This section searches 9 crystals of space group R3m for one whose band gap is 1.23 eV, within 0.04 eV. Each candidate is calculated separately with PBE+D3(BJ) in CP2K. Structural relaxation preceded these calculations and was performed with PBE.

The mean atomic mass of each candidate is already known and is listed below.

```
candidate   mean atomic mass (u)
Cd4SeS3                    78.10
Al2In3P5                   55.33
Al3Ga2AsP4                 41.92
AlInAsP                    61.92
Zn3Ga2O6                   39.23
Al4GaP5                    33.25
Zn5Te2Se2S                 77.21
Al3In4P7                   54.07
GaInSb2                   107.02
```

Among crystals of space group R3m, earlier calculations indicate that those with a higher mean atomic mass generally have a smaller band gap, and the selection was made on this basis.

1. Cd4SeS3 is calculated first and gives 0.63 eV.
2. Since the result is too low, Al3In4P7 is chosen next for its lower mean atomic mass of 54.07 u. Its calculated value is 1.20 eV.

As the result lies within the tolerance, the search ended with this crystal.